Using MACE with MACE-MPA-0, we calculate the bulk modulus of 9 crystals of four elements one at a time, until one reaches 156.1 GPa within 5.0 GPa.

For each candidate, the volume per atom from earlier calculations is as follows.

| candidate | volume per atom (Å³) |
|---|---|
| YSc2In3N6 (Cm) | 12.841 |
| BaMnBiP (I4/mmm) | 27.066 |
| In3SbAsP (Cm) | 30.391 |
| Hf2NbSiC4 (P3m1) | 14.360 |
| LaTi2CuO6 (P4/mmm) | 11.910 |
| MgZn2CdO4 (I4/mmm) | 11.006 |
| Cu3PO4F3 (R3) | 15.431 |
| Zr2HfNiSi4 (Pm) | 16.314 |
| LaTiAl2O6 (P-3m1) | 11.667 |

Guiding the search is a trend seen earlier in crystals of four elements, whose members with a larger volume per atom mostly show a lower bulk modulus.

A first run on BaMnBiP yields 32.1 GPa.

Too low. Moving to a smaller volume per atom, we try YSc2In3N6 (12.841 Å³) and get 158.8 GPa.

This crystal is the one sought, so the search ends after two runs.